The aim of this search is to find the biaxial strain in the (0001) plane at which the volume per atom of Si3GePb2C4 (P3m1) reaches 15.579 Å³, within 0.030 Å³. Each run is a rev-vdW-DF2 calculation in VASP. Calculations are possible at -0.75, 0, +0.75 and +1.5 %. Settings in between these values are not covered.

The search starts at 0 %, where the result is 15.129 Å³.

Because stretching a crystal usually gives it more volume, and the value so far is too low, the workflow moves to +1.5 %. This run gives 15.566 Å³. With this result inside the tolerance, the workflow stops, having used two runs in total.